The goal is the strain along [001] under uniaxial stress at which TiTaC2 (C2/m) has a volume per atom of 10.450 Å³, to within 0.007 Å³. Each run uses PET-OMAD-S in UPET. The choice of setting is limited to 0, +0.75, +1.5 and +2.25 %.

The first run, at 0 %, gives 10.430 Å³. The value so far is too low. Since stretching a crystal usually gives it more volume, the next setting is +1.5 %. It gives 10.504 Å³.

The linear estimate from the last two runs is about +0.41 %. We take +0.75 %, the nearest available, and obtain 10.466 Å³. Between 0 % and +0.75 % there is no further setting to try. Their results enclose 10.450 Å³ but lie outside the tolerance. +0.75 % comes closest, with 10.466 Å³. Interpolating gives roughly +0.42 %.